Tuning the mean nearest-neighbour distance of La3TiAl2O9 (Cmmm) by varying the biaxial strain in the (001) plane

The task is to find the biaxial strain in the (001) plane that gives La3TiAl2O9 (Cmmm) a mean nearest-neighbour distance of 2.0474 Å within 0.0010 Å. Each run is an r2SCAN calculation in VASP. Only -0.8, 0, +0.8 and +1.6 % are available as settings for the runs.

The first run is at 0 % and gives 2.0408 Å.

So far the value is too low. The next setting follows from the fact that stretching a crystal usually moves its atoms apart, which points to +0.8 %. Its result is 2.0480 Å. That is within the tolerance, so the search stops here.